Finding the biaxial strain in the (0001) plane at which B (R-3m) reaches a chosen density

Our question concerns B (R-3m): what biaxial strain in the (0001) plane brings its density to 2.56 g/cm³, give or take 0.01 g/cm³? To find out, we run PBEsol calculations in GPAW. The set of possible settings is fixed: runs can be made at -3, -2, -1 and 0 %, but not at any other value.

As a starting point we take -2 %, and the result is 2.61 g/cm³. Since the value is too high and stretching a crystal usually lowers its density, there is no need to test settings on the other side. The next run, at 0 %, produces 2.52 g/cm³. Fitting a straight line through the last two runs, we expect the target at about -0.9 %, so the next run is at -1 %, the nearest possible setting. It gives 2.56 g/cm³. This meets the target of 2.56 g/cm³ within the tolerance, and the search is complete.

The runs discussed so far are summarised below, in the sequence in which they were performed.

| strain (%) | density (g/cm³) |
|---|---|
| -2 | 2.61 |
| 0 | 2.52 |
| -1 | 2.56 |